This search looks for an electron affinity of 3.680 eV, within 0.090 eV, among 10 films that contain boron. Each candidate is calculated in turn with PBE in VASP. The table gives the band gap of the candidates, taken from earlier calculations.

| candidate | crystal structure | film | band gap (eV) |
|---|---|---|---|
| InBPN(11-20) | R3m | 6.8 Å | 0.546 |
| AlB2P3(11-20) | P3m1 | 8.5 Å | 0.475 |
| Ca3BN3(110) | P4/mmm | 5.1 Å | 0.899 |
| CuBS2(110) | I-42d | 3.6 Å | 2.120 |
| AlB2N3(100) | I-4m2 | 6.8 Å | 1.474 |
| RbBH4(001) | – | 10 Å, H at the surface | 5.596 |
| AlInBAs3(11-20) | P3m1 | 7.9 Å | 0.819 |
| InBBiAs(11-20) | R3m | 8.3 Å | 0.400 |
| ScB2N3(110) | C2/m | 7.6 Å | 2.146 |
| In2BSb2P(11-20) | P3m1 | 8.4 Å | 0.308 |

Previous results on films that contain boron indicate that the electron affinity is mostly smaller where the band gap is larger. The search relies on this trend.

Our first candidate, AlB2P3(11-20), yields 4.696 eV. Since the value is above the target, we try CuBS2(110), with a larger band gap of 2.120 eV. This gives 3.718 eV. With this result inside the tolerance, the search identifies this crystal and stops.